# Tuning the mean nearest-neighbour distance of SrCaO2 (R-3m) through the pressure

We look for the pressure that gives SrCaO2 (R-3m) a mean nearest-neighbour distance of 2.4222 Å, within 0.0020 Å, using r2SCAN calculations in the unnamed code. The available runs cover 0, 2, 4 and 6 GPa and nothing in between.

We start at 0 GPa and obtain 2.4665 Å. So far the result is too high, and pressure usually brings the atoms closer together. That points the search toward 4 GPa, where the value becomes 2.4363 Å. Treating the change between the last two runs as linear, we expect the target near 5.9 GPa. The run at 6 GPa, the nearest available, gives 2.4229 Å. At 6 GPa, with 2.4229 Å, the target of 2.4222 Å is met. The search took three runs.